For YGaInN3 (C2/m), the pressure is to be found at which the band gap equals 0.72 eV within 0.02 eV. To this end, a series of calculations is performed in CP2K 2026.2 with PBE. Prior to these calculations, the crystal structures were relaxed with PBEsol. Runs were possible at 0, 3, 6 and 12 GPa only, and the discussion below is confined to these settings.

As a starting point, the calculation at 0 GPa gives 0.66 eV. The value obtained at the extreme setting used first is too low. This leaves only the settings on one side to be examined, beginning with 6 GPa, for which the calculation gives 0.83 eV. The straight line defined by the last two results crosses the target at roughly 2.1 GPa. The run at 3 GPa, the nearest setting, gives 0.75 eV. No available setting reproduces the target of 0.72 eV within the tolerance. The target lies between the results for the neighbouring settings 0 GPa and 3 GPa, yet neither is sufficiently close. The nearer of the two is 3 GPa, with 0.75 eV, and a linear interpolation between the two results reaches the target at approximately 2.0 GPa.